**On the biaxial strain in the (001) plane at which AlAs (zinc blende) attains a set maximum zone-centre phonon frequency without LO shift**

The search concerns AlAs (zinc blende): which biaxial strain in the (001) plane gives a maximum zone-centre phonon frequency without LO shift of 377 cm⁻¹, within 1 cm⁻¹? It is carried out with r2SCAN in VASP. The available settings are limited to -3, -2, -1 and 0 %.

A first run at 0 % gives 359 cm⁻¹. An extreme setting was used first and produced a result below the target. Only one side of the range is left to search. -1 % gave 365 cm⁻¹. A straight line through the last two runs reaches the target at about -3.0 %. The nearest available setting, -3 %, gives 377 cm⁻¹. This is within the tolerance of the target, and the search ends.